Search over strain along [010] under uniaxial stress for a wanted Fermi velocity of TiMo (Cmmm)

This search looked for the strain along [010] under uniaxial stress that brought the Fermi velocity of TiMo (Cmmm) to 4.372 ×10⁵ m/s, with a tolerance of 0.004 ×10⁵ m/s, using PBE in FLEUR MaX-R8.1. Only the settings -0.5, 0, +0.5 and +1 % were available for the runs.

The first run, at -0.5 %, gave 4.348 ×10⁵ m/s. A value that was too low came from the first run, which had used the setting at the end of the range. The search therefore continued with +0.5 % on the only side left, and this run gave 4.401 ×10⁵ m/s.

Following a straight line through the last two points, the target was expected at about -0.05 %. The next run, at 0 %, gave 4.374 ×10⁵ m/s. This value was accepted as within the tolerance, which ended the search.

The table below lists every run described above, in the order in which it was carried out.

```
strain (%)  mean Fermi velocity (×10⁵ m/s)
-0.5                                 4.348
0.5                                  4.401
0                                    4.374
```